The aim is a crystal among 12 crystals that contain silver whose density of states near the Fermi level is 0.181 states/eV per atom, within 0.020 states/eV per atom. The density of states near the Fermi level is obtained with r2SCAN in GPAW for one candidate after another. Below is the volume per atom of each candidate, taken from earlier calculations.

```json
[
  {"candidate": "CuAgAuSn", "structure": "P3m1", "volume per atom (Å³)": 19.775},
  {"candidate": "TaAgW3", "structure": "Cm", "volume per atom (Å³)": 16.516},
  {"candidate": "Ag2PdH4", "structure": "I4/mmm", "volume per atom (Å³)": 10.692},
  {"candidate": "GaAg", "structure": "CsCl type", "volume per atom (Å³)": 17.335},
  {"candidate": "LaAgO3", "structure": "cubic perovskite", "volume per atom (Å³)": 13.423},
  {"candidate": "InCuAg2", "structure": "Pmn2_1", "volume per atom (Å³)": 16.912},
  {"candidate": "K2AgF4", "structure": "I4/mmm", "volume per atom (Å³)": 17.490},
  {"candidate": "ZrAg", "structure": "R-3m", "volume per atom (Å³)": 19.963},
  {"candidate": "Al4NiCu2Ag", "structure": "Pmmm", "volume per atom (Å³)": 13.436},
  {"candidate": "Cu2Ag", "structure": "P-3m1", "volume per atom (Å³)": 13.693},
  {"candidate": "CuAg", "structure": "P4/mmm", "volume per atom (Å³)": 14.511},
  {"candidate": "AgSbSe2", "structure": "P4/mmm", "volume per atom (Å³)": 23.526}
]
```

Among crystals that contain silver, a larger volume per atom has mostly gone with a higher density of states near the Fermi level in earlier results. The search uses this to pick the next candidate.

A first calculation for InCuAg2 yields 0.306 states/eV per atom. Too high, so the search moves to a smaller volume per atom. CuAg, with 14.511 Å³, gives 0.280 states/eV per atom. The target lies below this value, so LaAgO3, at a smaller volume per atom of 13.423 Å³, is calculated next: 0.168 states/eV per atom. This is the crystal sought. The search took three runs.